Determination of the biaxial strain in the (001) plane required for a given volume per atom of InN (rock salt)

For InN (rock salt), the biaxial strain in the (001) plane is sought at which the volume per atom equals 13.260 Å³ within a tolerance of 0.020 Å³. The calculations use RPBE in GPAW 26.7.0. At settings other than -1.5, -0.75, 0, +0.75 and +1.5 %, no runs could be done.

The search begins at -0.75 %, where the result is 13.147 Å³.

The current result is too low, and stretching a crystal usually gives it more volume. This fixes the side on which the next setting is chosen. At 0 % the calculation gives 13.253 Å³.

This result is close enough to the target of 13.260 Å³, so the search stops here, after two runs in total.